Goal: find which of 8 crystals of space group P-3m1 that contain zinc has a Debye temperature of 273 K, within 10 K. Candidates are calculated one at a time with PBEsol in VASP.

The mean atomic mass of each candidate is already known:

```
candidate   mean atomic mass (u)
MgZn2S3                    41.87
Mg3ZnSi2O8                 23.03
ZnCoTe2                    94.88
CaZn2P2                    46.56
SrZn2N2                    49.28
SrZn2P2                    56.07
ZnPb2Te3                  143.76
ZnBe2Cu3                   45.67
```

Among crystals of space group P-3m1 that contain zinc, a higher mean atomic mass has mostly gone with a lower Debye temperature in earlier results, and the choice follows this.

CaZn2P2 comes first and gives 425 K.

Too high. We move to a higher mean atomic mass and take ZnCoTe2 (94.88 u), which gives 245 K.

The value falls short, so we choose a lower mean atomic mass. SrZn2P2, with 56.07 u, gives 376 K.

With all three runs done, the search has not reached its target of 273 K. The mean atomic mass sought should fall between 56.07 u and 94.88 u, as the results and the search rule indicate, but the untried candidates all lie outside that range. The closest value, 245 K, belongs to ZnCoTe2.